The task is to find the share of Zn replaced by Cd at which ZnO (wurtzite) has a density of 5.999 g/cm³. A deviation of 0.040 g/cm³ is allowed. Each run uses CHGNet 0.3.0 in the chgnet package. The calculations can be done only at 0, 33.3, 50, 83.3 and 100 %.

We begin with 0 %. This gives 5.449 g/cm³. The first run sits at one end of the available settings. Its value is too low. Settings on one side remain to be tried. Next comes 33.3 %, with a result of 5.854 g/cm³.

Draw a straight line through the last two results. It meets the target near 45 %. The closest setting we can use is 50 %, which gives 5.995 g/cm³. The result agrees with 5.999 g/cm³ within the tolerance. The search ends after three runs.

Here are all of these runs in one table. The first row is the earliest run.

<table>
<tr><th>share replaced (%)</th><th>density (g/cm³)</th></tr>
<tr><td>0</td><td>5.449</td></tr>
<tr><td>33.3</td><td>5.854</td></tr>
<tr><td>50</td><td>5.995</td></tr>
</table>